## Exercise: tuning the mean nearest-neighbour distance of MgMoN2 (P6_3/mmc) through the pressure

Problem: at which pressure does the mean nearest-neighbour distance of MgMoN2 (P6_3/mmc) reach 2.1070 Å, within 0.0020 Å? We answer this with calculations using PET-OMat-S in UPET 0.3.1. Only the settings 0, 4, 8, 12 and 16 GPa are available for the calculations.

A first calculation at 0 GPa yields 2.1351 Å. Physics helps here: pressure usually brings the atoms closer together. The current value is too high. So we move to 4 GPa. Its result is 2.1244 Å. The linear estimate is 10.5 GPa. Of the available settings, 12 GPa is nearest. It yields 2.1069 Å. This lies within the tolerance, so we are done.